At what biaxial strain in the (001) plane does the mean nearest-neighbour distance of In2Ag (I4/mcm) come to 2.8949 Å, within 0.0006 Å? Calculations with PBEsol in VASP answer this. The available settings are limited to -1, -0.5, 0, +0.5 and +1 %.

We start at 0 % and get 2.8921 Å.

Our current value is too low, and stretching a crystal usually moves its atoms apart. The search therefore moves to +0.5 %, which gives 2.8950 Å.

The result is close enough to the target, so we are done after two runs.